At which pressure does the minimum direct gap of Ba3Ti2SnO9 (P4/mmm) come to 1.914 eV? We accept results within 0.006 eV. The calculations use PBE in CP2K. Only the following settings are possible for the runs: 0, 4, 8 and 16 GPa.

The first result, at 8 GPa, is 1.988 eV.
The value is too high. With only one run, we do not know which direction helps. We try 0 GPa next and get 1.913 eV.
This is within the tolerance, and the search is finished.